Finding the biaxial strain in the (100) plane that gives HfTiS4 (I-4m2) a chosen density

I want to find the biaxial strain in the (100) plane at which HfTiS4 (I-4m2) has a density of 4.330 g/cm³, within 0.005 g/cm³. For this I use PET-OMat-S in UPET. Runs are possible at 0, +0.5, +1 and +1.5 %, and at no other settings.

I begin at +1.5 %, which gives 4.297 g/cm³. Since the value is too low and stretching a crystal usually lowers its density, I shift to +1 %. The result there is 4.329 g/cm³. This is close enough to the target of 4.330 g/cm³, and the search ends after two runs.